Among 12 crystals of space group Pmmm that contain aluminium, one with a Young's modulus of 84 GPa within 4 GPa is sought. The calculations use SevenNet-l3i5 in SevenNet 0.13.0, one candidate at a time. Each candidate's mean nearest-neighbour distance, taken from earlier calculations, appears in the following table.

| candidate | mean nearest-neighbour distance (Å) |
|---|---|
| AlCuAgPt | 2.6433 |
| Al4CoNi2Rh | 2.5157 |
| Al4CoNi2Ir | 2.5137 |
| Al8Co3Ir5 | 2.5188 |
| Y4AlInN6 | 2.3178 |
| Al8CuPtRu6 | 2.5725 |
| Al8Co6CuPt | 2.4790 |
| TiTaAl2 | 2.8164 |
| Al7Co4Rh | 2.4184 |
| Al7Co4Pt | 2.4220 |
| Ti2AlCu | 2.7046 |
| Al4CoNi2Cu | 2.4957 |

Guiding the choice is a rule from earlier results for crystals of space group Pmmm that contain aluminium: as mean nearest-neighbour distance rises, Young's modulus mostly falls. The search begins with Al8Co6CuPt, which gives 163 GPa. Too high. Next is Ti2AlCu, whose mean nearest-neighbour distance of 2.7046 Å is larger, with a result of 103 GPa. Joining the last two results by a straight line gives a mean nearest-neighbour distance of about 2.7760 Å. TiTaAl2, with 2.8164 Å, is nearest among those left and yields 86 GPa. This crystal is the one that was looked for, and the search ends here.